### Share of Si replaced by Ga as a control on the lattice parameter a of Si2N2O (Cmc2_1)

The aim here is to find the share of Si replaced by Ga at which Si2N2O (Cmc2_1) attains a lattice parameter a of 8.972 Å, to within 0.020 Å. The lattice parameter a is computed with PET-OMat-S in UPET. No settings other than 0, 8.33, 12.5 and 25 % were considered in the runs.

Starting at 12.5 %, the result is 9.074 Å.

This is too high, and a single run does not show which way to go, so a second run is made at 25 %. It gives 9.320 Å.

Fitting a straight line to the last two results gives an estimate of about 7.3 %. The nearest available choice is 8.33 %, where the calculation returns 9.031 Å.

The last step went in the right direction but not far enough, so the next run goes further, to 0 %. It gives 8.977 Å.

With the result now inside the tolerance, the search ends. It required four runs in all.